### Among crystals of space group P3m1: a crystal with a specified transverse speed of sound

One candidate at a time, the transverse speed of sound of 12 crystals of space group P3m1 is calculated with PBEsol in Quantum ESPRESSO until one comes to 2.0 km/s within 0.1 km/s. For each candidate, the volume per atom from earlier calculations is as follows.

| candidate | volume per atom (Å³) |
|---|---|
| AlBN2 | 8.218 |
| ZnBeHgTe3 | 28.078 |
| TiAlCu | 14.337 |
| MgCdSeS | 25.343 |
| InBPN | 13.660 |
| SrAlGeH | 18.722 |
| InSiCN | 12.495 |
| CdHgSeS | 26.830 |
| TaNbN | 13.318 |
| TaMoN | 12.629 |
| ZnBeTeSe | 22.140 |
| GaAlSb2 | 28.749 |

Earlier results suggest that, within crystals of space group P3m1, the transverse speed of sound is mostly lower where the volume per atom is larger. This informs the next choice.

First comes ZnBeHgTe3. Its transverse speed of sound is 1.8 km/s. That is too low. The next candidate has a smaller volume per atom: CdHgSeS (26.830 Å³), which gives 1.5 km/s. The rule of thumb fails for CdHgSeS, whose result lies further from the target. The volume per atom is not the only factor. The search goes on. As the value is below the target, ZnBeTeSe is chosen next for its smaller volume per atom of 22.140 Å³. It yields 2.5 km/s. The straight line through the two latest results meets the target at a volume per atom near 24.485 Å³. The next candidate, MgCdSeS (25.343 Å³), returns 2.0 km/s. Close enough to 2.0 km/s, so this crystal is the one looked for.